### Selecting from crystals of space group Fm-3m by longitudinal speed of sound

The aim is to find, among 11 crystals of space group Fm-3m, a crystal whose longitudinal speed of sound is within 0.20 km/s of 6.36 km/s. Each candidate is calculated in turn with PBE in VASP. Previously calculated mean nearest-neighbour distances of the candidates are given in the table below.

```
candidate  mean nearest-neighbour distance (Å)
K2SiF6                                   1.992
Na2NbSbO6                                2.143
TiSnPb2O6                                2.161
K2HfCl6                                  2.714
Ba2NbRuO6                                2.190
Rb2HfCl6                                 2.732
Ba2LuNbO6                                2.225
Rb2TaNbO6                                2.203
Cs2HfCl6                                 2.761
Sr2TiSnO6                                2.151
SrTi2SnO6                                2.135
```

Among crystals of space group Fm-3m, a larger mean nearest-neighbour distance has mostly gone with a lower longitudinal speed of sound in earlier results. The choice is guided by this.

First, Rb2HfCl6 is calculated, giving 2.25 km/s. The value falls short of the target, so Ba2LuNbO6, with a smaller mean nearest-neighbour distance of 2.225 Å, comes next and gives 6.05 km/s. A straight line through the last two points gives a mean nearest-neighbour distance of about 2.184 Å. We take Ba2NbRuO6, whose mean nearest-neighbour distance of 2.190 Å is nearest among those left, and obtain 6.35 km/s. The target is met by Ba2NbRuO6, at 6.35 km/s, after three runs.